The following question is considered: at which pressure is a mean nearest-neighbour distance of 1.9036 Å obtained for InCu3O2 (R-3m), within 0.0020 Å? It is answered by calculations with PBEsol in SIESTA. The settings open to calculation are restricted to 0, 2.5, 5, 7.5 and 10 GPa.

A value of 1.9447 Å results from the first run, at 0 GPa. The value obtained so far is too high. Since pressure usually brings the atoms closer together, the next run is made at 2.5 GPa, which gives 1.9317 Å. A straight line through the last two runs reaches the target at about 7.9 GPa. The nearest available setting is 7.5 GPa, which gives 1.9126 Å. From a straight line through the two most recent results, the target is expected at about 9.9 GPa. At 10 GPa, the closest setting available, 1.9041 Å is obtained. The deviation from the target of 1.9036 Å is within the tolerance, so the search stops here, after four runs in all.

The following table records all of the runs described above, in chronological order.

```
pressure (GPa)  mean nearest-neighbour distance (Å)
0                                            1.9447
2.5                                          1.9317
7.5                                          1.9126
10                                           1.9041
```